Calculations with MACE-MPA-0 in MACE, done one candidate at a time, were used to find which of 14 crystals that contain potassium has a formation energy of -0.5314 eV/atom, within 0.1000 eV/atom.

The volume per atom of each candidate is known from earlier calculations:

| candidate | volume per atom (Å³) |
|---|---|
| K3NbAg6P2S12 (I222) | 24.102 |
| KBa2Ta3O9 (P-3m1) | 13.796 |
| KLiTaNbO6 (R3) | 13.191 |
| KTaAlBiO6 (P4mm) | 12.287 |
| K2TeO3 (P-3) | 21.126 |
| KYZr2O6 (P4/mmm) | 14.248 |
| KScRu2O6 (Amm2) | 12.586 |
| KBiO3 (cubic perovskite) | 15.986 |
| RbKNb2O6 (R3m) | 14.069 |
| KNaTaNbO6 (Pmmm) | 12.982 |
| K2MgO2 (Immm) | 18.675 |
| K2TaNbO6 (P4mm) | 13.384 |
| CsKNb2O6 (P4/mmm) | 13.970 |
| KNaAu2 (P4/mmm) | 27.005 |

For crystals that contain potassium, previous results show a trend: larger volume per atom, mostly higher formation energy. The choice of candidates follows it. Starting with K2MgO2, the formation energy comes out as -1.6487 eV/atom. The result is too low. K3NbAg6P2S12, whose volume per atom is 24.102 Å³ and so larger, gives -0.5591 eV/atom. This crystal meets the target within the tolerance. Total: two runs.